This section records a search for the biaxial strain in the (0001) plane at which the minimum direct gap of AlGaIn4As6 (P3m1) equals 0.69 eV to within 0.01 eV. All runs used HSE06 in VASP 6.6.1. For the structures I relied on a prior relaxation with LDA. The answer has to come from runs at 0, +0.8, +1.6 and +2.4 %, as I cannot run at any other setting.

I started at +0.8 %, which gives 0.72 eV. The value is too high. With a single run the direction is not yet clear, so I tried +2.4 % next, which gives 0.60 eV. The target lies between the results at +0.8 % and +2.4 %, so I ran +1.6 %, which lies between them. It gives 0.69 eV. This is within the tolerance, so I ended the search here.